Search for a target ionisation energy among films that contain phosphorus

Which of 17 films that contain phosphorus has an ionisation energy of 5.755 eV, within 0.040 eV? To answer this, the ionisation energy is computed for each candidate in turn, with PBEsol in VASP.

Values of band gap from earlier calculations are available for all candidates and are given below.

| candidate | crystal structure | film | band gap (eV) |
|---|---|---|---|
| Mg2P2O7(110) | C2/m | 15.0 Å | 5.005 |
| Al3P2N(11-20) | P3m1 | 5.4 Å | 0.717 |
| Al2SbP(11-20) | P3m1 | 12.3 Å | 0.796 |
| SiGeP2(010) | Cm | 6.9 Å | 0.303 |
| Al3GaInP5(11-20) | R3m | 7.8 Å | 1.254 |
| GaP(110) | – | 8 Å, P at the surface | 1.115 |
| Ga2AsP(010) | Cm | 11.7 Å | 1.200 |
| Al2GaAsP2(11-20) | P3m1 | 3.9 Å | 1.930 |
| In2PN(110) | – | 8 Å, N at the surface | 0.214 |
| Ga6As5P(010) | Cm | 17.9 Å | 0.793 |
| Al5InP6(010) | Cm | 11.7 Å | 1.147 |
| InP(110) | zinc blende | 22.9 Å | 0.875 |
| Al2Ga2InP5(11-20) | R3m | 7.8 Å | 1.247 |
| Ga2InAs2P(100) | Imm2 | 4.0 Å | 1.413 |
| AlGa4P5(100) | I-4m2 | 7.7 Å | 1.143 |
| Al5Sb2P3(100) | I-4m2 | 4.1 Å | 1.132 |
| MgGeAsP(11-20) | R3m | 4.0 Å | 1.259 |

For films that contain phosphorus, a larger band gap has in earlier results usually been accompanied by a higher ionisation energy. The next candidate was selected accordingly.

1. The search begins with Ga6As5P(010), which gives 4.931 eV.
2. This result is too low, so a crystal with a larger band gap is taken next: Al2GaAsP2(11-20), with 1.930 eV. It gives 5.751 eV.

As the result lies within the tolerance, the search ended with this crystal.